Which of these 15 crystals of space group P-6m2 that contain sulfur reaches a formation energy of -0.84 eV/atom, to within 0.04 eV/atom? Candidates were calculated one by one, r2SCAN+rVV10 in VASP 6.6.1. The volume per atom of each candidate is known from earlier calculations:

| candidate | volume per atom (Å³) |
|---|---|
| NbTeS | 23.218 |
| WMoS4 | 18.108 |
| W3MoS8 | 18.121 |
| SnTeS | 26.543 |
| TiMoTe2S2 | 22.099 |
| MoTeS | 21.585 |
| WSeS | 19.310 |
| MnTeS | 22.232 |
| WMoSe2S2 | 19.318 |
| WTeS | 21.608 |
| ReTeS | 21.374 |
| CdPbS2 | 31.250 |
| In2SeS | 27.919 |
| Mo2Te2SeS | 22.322 |
| TaWS4 | 18.810 |

Previous results for crystals of space group P-6m2 that contain sulfur say that a larger volume per atom mostly means a higher formation energy, at least within this group. The search relies on that. The calculated formation energy of ReTeS, the first candidate, is -0.06 eV/atom. The result is too high. WMoS4, whose volume per atom is 18.108 Å³ and so smaller, gives -1.02 eV/atom. A straight line through the last two results puts the target at a volume per atom of about 18.720 Å³. The closest remaining candidate is TaWS4 (18.810 Å³), which gives -1.10 eV/atom. TaWS4 breaks the expected trend, which shows that volume per atom does not account for everything. Since the value is too low, a larger volume per atom is needed. WMoSe2S2, with 19.318 Å³, gives -0.82 eV/atom. This crystal meets the target within the tolerance. Total: four runs.